Target: a mean nearest-neighbour distance of 2.6915 Å for LuOs2 (P6_3/mmc), within 0.0020 Å. Calculations with r2SCAN in VASP 6.6.1 search over share of Lu replaced by Sc. The search is limited to runs at 0, 25, 50, 75 and 100 %.

At 50 %, the result is 2.7141 Å. Too high so far. With a single run the direction is unknown, so 75 % is tried next: 2.7029 Å. Not far enough yet. Continuing to 100 % gives 2.6926 Å. This is within tolerance of the target, 2.6915 Å, and the search ends after three runs.